Among 8 crystals that contain tin, one with a minimum direct gap of 1.891 eV (tolerance 0.060 eV) is sought. Each candidate is calculated in turn with LDA (VWN) in FLEUR. The geometries come from an earlier relaxation with HSE06.

The table gives the known mean atomic mass for every candidate.

| candidate | structure | mean atomic mass (u) |
|---|---|---|
| Cd2SnO4 | Pbam | 58 |
| SrSnO3 | Imma | 51 |
| SnPb6Te7 | R-3m | 161 |
| SiSn | P6_3mc | 73 |
| SrSnO3 | cubic perovskite | 51 |
| SnO2 | Fd-3m | 50 |
| SnO2 | rutile | 50 |
| SnS | Pnma | 75 |

Earlier results for crystals that contain tin show that those with a higher mean atomic mass mostly have a smaller minimum direct gap. This guides the choice.

For SnPb6Te7, tried first, the minimum direct gap comes out at 0.582 eV. Too low, hence SnS, with mean atomic mass 75 u, which is lower. It gives 1.125 eV. The result is too low. SnO2 (Fd-3m), with the lower mean atomic mass of 50 u, follows and gives 1.913 eV. This crystal is therefore the answer, found after three runs.